### Target ionisation energy in films with (11-20) faces

This search looks for an ionisation energy of 5.9 eV, within 0.1 eV, among 10 films with (11-20) faces. Each candidate is calculated in turn, using HSE06@PBE in GPAW. Before these calculations, all structures had been relaxed with PBEsol. Earlier calculations give the band gap of every candidate. The values are listed below.

```
candidate           crystal structure                    film  band gap (eV)
SrCaF4(11-20)                    R-3m                   5.9 Å            7.3
GaInP2(11-20)                     R3m                   7.9 Å            1.5
Al3AsP2(11-20)                   P3m1                   3.9 Å            2.9
AlGaSbP(11-20)                    R3m                   8.2 Å            1.4
KMgAs(11-20)                   P6_3mc                   6.7 Å            1.3
Mg3HgTe3S(11-20)                 P3m1                   6.7 Å            2.6
La2O3(11-20)                    P-3m1                   7.8 Å            4.1
MgSe(11-20)                  wurtzite                   6.3 Å            3.8
CdSe(11-20)                  wurtzite                   4.3 Å            3.0
Mg5Zn5Se6O4(11-20)                  –  10 Å, O at the surface            2.8
```

The search relies on a rule for films with (11-20) faces. From earlier results, those with a larger band gap mostly show a higher ionisation energy.

First we calculate CdSe(11-20). The ionisation energy is 6.4 eV. This is too high. So a crystal with a smaller band gap is next: Mg3HgTe3S(11-20), with 2.6 eV. It gives 5.9 eV. The search is complete. This is the crystal it was looking for.